The question here is at which strain along [100] under uniaxial stress the volume per atom of Nb2O5 (C2/m) reaches 17.246 Å³, within 0.020 Å³, and calculations with r2SCAN in the unnamed code are used to answer it. The search is confined to the settings -0.8, 0, +0.8 and +1.6 %, since these are the only ones at which a run can be made.

The search opens with a run at +1.6 %, which gives 17.626 Å³.

It is known that stretching a crystal usually gives it more volume. With the current value too high, this fixes the side on which the search must continue, and the run with 0 % returned 17.370 Å³.

A linear estimate from the last two results places the target at about -0.78 %, so the next run is made at -0.8 %, the closest setting available, and gives 17.243 Å³.

This lies within the tolerance, and the search ends here.

For reference, the table below lists every run discussed so far, arranged in the sequence in which each was made.

| strain (%) | volume per atom (Å³) |
|---|---|
| 1.6 | 17.626 |
| 0 | 17.370 |
| -0.8 | 17.243 |